# A target density sought across crystals of space group Fm-3m

This record addresses the following question: which of 14 crystals of space group Fm-3m has a density of 4.84 g/cm³, within 0.30 g/cm³? The density is calculated for one candidate at a time with LDA in VASP. The mean atomic mass, known for all candidates, is given in the table below.

| candidate | mean atomic mass (u) |
|---|---|
| Cs2InAgCl6 | 70.1 |
| RbTl3 | 174.7 |
| MgCd3 | 90.4 |
| Cs2AgBiBr6 | 106.2 |
| Li3Mg | 11.3 |
| ZnHg3 | 166.8 |
| Mg2RuH6 | 17.3 |
| In3As | 104.8 |
| Ti3Sn | 65.6 |
| KBa3 | 112.8 |
| Ti3In | 64.6 |
| Ti3Si | 42.9 |
| InSb3 | 120.0 |
| Y3Mg | 72.8 |

The search draws on a tendency seen in earlier results for crystals of space group Fm-3m, where those with a higher mean atomic mass mostly also have a higher density.

The search starts with MgCd3, which gives 7.61 g/cm³. To bring the result down, a crystal with a lower mean atomic mass is chosen, namely Ti3Si at 42.9 u, and it yields 4.90 g/cm³. The result is close enough to 4.84 g/cm³, so this is the crystal that was looked for. The search took two runs.